The 10 candidates are crystals that contain tungsten, and the aim is a maximum zone-centre phonon frequency without LO shift of 1095 cm⁻¹ within 30 cm⁻¹. Calculations use HSE06 in the unnamed code, one candidate per run. Known mean nearest-neighbour distance of the candidates, from previous calculations:

```
candidate	structure	mean nearest-neighbour distance (Å)
Zr3WSi2	Fmm2	2.680
TaW2Mo3	P4/mmm	2.733
Al2W3Mo3	R32	2.542
WO3	P4/nmm	1.807
Pt2WMo	P4/mmm	2.693
WO3	P4/ncc	1.807
LaWO4	Cmmm	2.018
TaAl10W	P312	2.756
AlWSe4	C2/m	2.444
WMo3	Immm	2.719
```

Previous results for crystals that contain tungsten indicate that a larger mean nearest-neighbour distance mostly comes with a lower maximum zone-centre phonon frequency without LO shift. Candidates were chosen with this in mind. First candidate: WMo3. Result: 280 cm⁻¹. Too low. Next comes WO3 (P4/nmm), whose mean nearest-neighbour distance is smaller (1.807 Å). Result: 1078 cm⁻¹. The target of 1095 cm⁻¹ is met by this crystal. The search is complete after two runs.